Finding a crystal with a wanted ionisation energy among films with (001) faces

The aim is to find, among 11 films with (001) faces, one with an ionisation energy of 6.42 eV (tolerance 0.10 eV). Each candidate is calculated in turn with r2SCAN in VASP.

Below are the band gaps of the candidates, as found in earlier calculations.

| candidate | crystal structure | film | band gap (eV) |
|---|---|---|---|
| Sb2O3(001) | Pccn | 10.8 Å | 2.1 |
| TlCl(001) | rock salt | 12.7 Å | 3.4 |
| Si(001) | diamond | 8.2 Å, H-capped | 1.7 |
| Na3SbS4(001) | I-43m | 17.8 Å | 2.5 |
| Ga2O3(001) | C2/m | 22.6 Å | 1.7 |
| GeSn(001) | Pmma | 6.2 Å, H-capped | 0.9 |
| Sr2PdO3(001) | Immm | 6.4 Å | 0.6 |
| KTcO4(001) | I4_1/a | 12.6 Å | 3.7 |
| BeO(001) | P4_2/mnm | 13.4 Å | 6.2 |
| SrWO4(001) | I4_1/a | 11.8 Å | 4.8 |
| Si3Sn(001) | Cmcm | 6.0 Å, H-capped | 1.7 |

The choice is guided by earlier results for films with (001) faces: where the band gap is larger, the ionisation energy is mostly higher.

First up is KTcO4(001): 7.92 eV. Too high. Next is Sb2O3(001), with the smaller band gap of 2.1 eV, giving 5.37 eV. A straight line through the last two results puts the target at a band gap of about 2.8 eV. Closest among those left is Na3SbS4(001) (2.5 eV), which gives 6.47 eV. The search ends with Na3SbS4(001): 6.47 eV, after three runs.